Which of these 15 crystals that contain iron reaches a density of states near the Fermi level of 1.268 states/eV per atom (within 0.020 states/eV per atom)? We check one candidate after another with r2SCAN calculations in VASP. Before these calculations, all structures were relaxed with LDA. For each candidate the mean atomic mass is already available:

| candidate | structure | mean atomic mass (u) |
|---|---|---|
| Fe2CoPtB2 | Fmm2 | 65 |
| FeCoPb2O6 | Fm-3m | 63 |
| MnFePt | P3m1 | 102 |
| Ti2FeS4 | C2/m | 40 |
| Fe3Ni3Pt2 | P4mm | 92 |
| Fe2CoNi | P4/mmm | 57 |
| SrFeSO2 | P4/mmm | 42 |
| Fe3Co4Pt | I4/mmm | 75 |
| Sr2FeCoO6 | Fm-3m | 39 |
| Fe5Ni3 | Cmmm | 57 |
| Ca2FeCoO6 | Fm-3m | 29 |
| SrZrFe2O6 | P4/mmm | 39 |
| Fe4CoNiPt2 | R3m | 91 |
| HfTi2Fe | P4/mmm | 83 |
| La2AlFeO6 | Fm-3m | 46 |

The choice is guided by a trend seen in earlier results for crystals that contain iron: the ones with a higher mean atomic mass mostly have a higher density of states near the Fermi level. We start with HfTi2Fe, which gives 0.903 states/eV per atom. That is too low. The next candidate, MnFePt, has a higher mean atomic mass (102 u) and gives 1.264 states/eV per atom. So this crystal matches within the tolerance, and the search stops here.